Screening of crystals that contain selenium for a chosen electronic permittivity

Among 11 crystals that contain selenium, I searched for one whose electronic permittivity is 7.329 to within 0.200. Each candidate was calculated separately with PBEsol in VASP.

From earlier calculations I already have the band gap for every candidate, as shown in the following table.

| candidate | band gap (eV) |
|---|---|
| ScCuSeS (Pmm2) | 1.1 |
| Sc2AgAsSe2 (I-4m2) | 0.9 |
| AlInCdSe4 (I-4) | 1.4 |
| KSeCN (Pbcm) | 3.5 |
| MgAl2Se4 (I-42m) | 2.0 |
| Al2SeS (Pmn2_1) | 1.7 |
| Li2HSeCl (Imma) | 3.1 |
| CuBSe2 (I-42d) | 1.4 |
| Mg4Se3S (Pm-3m) | 1.9 |
| NaYbSe2 (R-3m) | 1.8 |
| Sr4Te3Se (Pm-3m) | 1.6 |

Earlier results for crystals that contain selenium show that those with a larger band gap mostly have a lower electronic permittivity. I use this to guide the choice. I started with MgAl2Se4 and obtained 5.754. To bring the value up, I picked AlInCdSe4, with a smaller band gap (1.4 eV), and got 7.340. That matches the target of 7.329 within the tolerance, so this is the crystal I was after.